Using LDA in VASP 6.6.1, we go through 12 films that contain antimony one by one, looking for a work function of 5.6 eV within 0.1 eV.

From earlier calculations, the mean nearest-neighbour distance is already known for every candidate:

| candidate | crystal structure | film | mean nearest-neighbour distance (Å) |
|---|---|---|---|
| B3SbAs2(100) | Imm2 | 5.2 Å | 2.060 |
| Al2InSb2As(100) | I-4m2 | 6.4 Å | 2.586 |
| Ga3SbAsP(100) | Imm2 | 6.0 Å | 2.416 |
| Al9Co5Sb6(111) | – | 11 Å, Sb at the surface | 2.530 |
| TaNbSb2(100) | Imm2 | 5.5 Å | 2.778 |
| GaSb(110) | zinc blende | 6.5 Å | 2.623 |
| In3Bi2Sb(010) | – | 9 Å, Bi at the surface | 3.020 |
| PdSb(10-10) | NiAs type | 14.1 Å | 2.681 |
| GdLu2Sb3(001) | – | 9 Å, Lu at the surface | 2.978 |
| LaPd2Sb2(100) | P4/nmm | 6.9 Å | 2.716 |
| IrSbS(100) | Pmn2_1 | 5.8 Å | 2.343 |
| In3SbP2(010) | – | 9 Å, P at the surface | 2.825 |

For films that contain antimony, earlier calculations suggest that the mean nearest-neighbour distance and the work function tend to move in opposite directions: a larger mean nearest-neighbour distance mostly means a smaller work function. That guides which candidate to try.

We start with Al9Co5Sb6(111), which gives a work function of 3.9 eV. Below the target. B3SbAs2(100) has a smaller mean nearest-neighbour distance, 2.060 Å, and gives 5.6 eV. That fits the target of 5.6 eV, so this crystal is the answer.